For AlGa5AsP5 (Cm), the biaxial strain in the (001) plane that gives a minimum direct gap of 1.57 eV, within 0.01 eV, is sought here with HSE06@PBE in GPAW. All calculations start from structures relaxed with LDA. The accessible settings are limited to -1, -0.5, 0, +0.5 and +1 %, and no intermediate values can be run.

At +0.5 %, the first run gives 1.65 eV. Too high so far. With only one run the direction is unknown, so +1 % is tried next and gives 1.67 eV. Drawing a straight line through the last two results points to about -1.50 %. At -1 %, the nearest setting available, the result is 1.57 eV. The search is complete, since this value is within the tolerance.